For MgCdTe2 (R3m), the thickness of a film with (11-20) faces that gives an electron affinity of 3.792 eV, within 0.010 eV, is sought here with PBE in the unnamed code. Calculations can be carried out only at the following settings: 7, 9.3, 11.6 and 13.9 Å.

The first run, at 7 Å, gives 3.635 eV. With the first run at the end of the available range and its result too low, all remaining candidates lie on one side. 11.6 Å is tried next and gives 3.796 eV. That result lies within the tolerance, so the search stops here after two runs.